Sought: one of 15 films that contain cadmium with an ionisation energy of 5.10 eV, within 0.10 eV. Candidates are calculated one at a time with PBE in the unnamed code. Earlier calculations give the band gap for each candidate, as follows.

```
candidate           crystal structure                     film  band gap (eV)
V2Cd2O7(110)                     C2/m                   16.6 Å           2.55
Li4CdP2(11-20)                   R-3m                   10.9 Å           0.87
CdTe(10-10)                  wurtzite                    8.1 Å           1.38
MgZnCdO3(11-20)                  P3m1                    6.3 Å           0.99
MgZnCd2S2O2(110)                 Amm2                    3.5 Å           2.32
ZnCdHgTe3(010)                      –   9 Å, Te at the surface           1.07
CdSO4(100)                     Pmn2_1                   16.4 Å           2.77
ZnCd3O4(010)                     C2/m                    4.9 Å           0.00
ZnCdTe2(11-20)                   P3m1                    6.8 Å           1.91
CdF2(111)                    fluorite                    6.3 Å           3.19
Ca2Zn3CdSb4(10-11)                  –  14 Å, Cd at the surface           0.40
Cd4SeS3(11-20)                   P3m1                   10.6 Å           1.55
CdHgTeS(11-20)                   P3m1                    8.9 Å           1.07
Cd2HgTe2Se(010)                  Imm2                    6.9 Å           1.05
Zn3CdS4(11-20)                      –    8 Å, S at the surface           2.27
```

For films that contain cadmium, earlier results link a larger band gap to a higher ionisation energy in most cases. The choice follows this rule. The search starts with V2Cd2O7(110), which gives 7.16 eV. Too high. Next is a crystal with a smaller band gap: MgZnCdO3(11-20), at 0.99 eV. It gives 5.16 eV. The result is within the tolerance. This crystal is the one sought, found after two runs.